At which share of Ga replaced by Al does the volume per atom of GaInSbAs (P3m1) reach 30.21 Å³? We allow a tolerance of 0.02 Å³ and find the answer with PET-OMat-S calculations in UPET. It helps to know from the start that runs are possible only at 0, 33.3, 66.7 and 100 % and at no setting in between.

Our first calculation is at 66.7 %, and the result is 29.89 Å³.

So far the value is too low. To learn which way to move, we need a second point, and we take it at 0 %. The result is 30.20 Å³. So the answer is 0 %, where the value is 30.20 Å³. We reached the target of 30.21 Å³ in two runs.